Which of 8 crystals of space group P-43m has a maximum zone-centre phonon frequency without LO shift of 231 cm⁻¹, within 20 cm⁻¹? The maximum zone-centre phonon frequency without LO shift is calculated with PET-OMat-S in UPET, one candidate at a time.

Table of volumes per atom for the candidates, taken from earlier calculations:

| candidate | volume per atom (Å³) |
|---|---|
| Nb4GeC3 | 16.58 |
| Ti3SiC4 | 12.64 |
| Na3CaYSe4 | 31.41 |
| Si3C5 | 9.28 |
| Pd4SnN4 | 14.63 |
| Y3BePS4 | 22.72 |
| Mg3Ag2Te4 | 31.71 |
| Li3NbS4 | 28.20 |

Earlier results for crystals of space group P-43m show that those with a larger volume per atom mostly have a lower maximum zone-centre phonon frequency without LO shift. Used this to choose the next candidate.

Began with Na3CaYSe4 and got 254 cm⁻¹. Too high, so next a crystal with a larger volume per atom: Mg3Ag2Te4 (volume per atom 31.71 Å³), which gives 244 cm⁻¹. Match found: this is the crystal that was looked for. Search closed.